### Finding the pressure that gives H4C8N (P-1) a chosen lattice parameter c

For H4C8N (P-1), a lattice parameter c of 8.708 Å is targeted, with a tolerance of 0.020 Å. The pressure is varied, and each setting is calculated with rVV10 in the unnamed plane-wave code. The available runs cover the settings 0, 1, 2, 3 and 4 GPa. No other setting can be run.

The initial setting is 3 GPa. It gives 8.751 Å. The last result was too high. The correction follows from the fact that pressure usually shortens the lattice parameters. The next run was made at 4 GPa. This gave 8.700 Å. This value is within the tolerance. The search ends after two runs.